At which pressure does BeTe (zinc blende) attain a shortest interatomic distance of 2.443 Å within 0.004 Å? I address this question with PBE in the unnamed code. I could only run calculations at 0, 0.7, 7.5 and 10 GPa, so the answer is restricted to these settings.

A first calculation at 7.5 GPa results in 2.366 Å.
At this point my result was too low. It is known that pressure usually brings the atoms closer together, so the next setting I chose was 0.7 GPa, and it yielded 2.443 Å.
This is close enough to 2.443 Å to meet the tolerance, and I stopped there.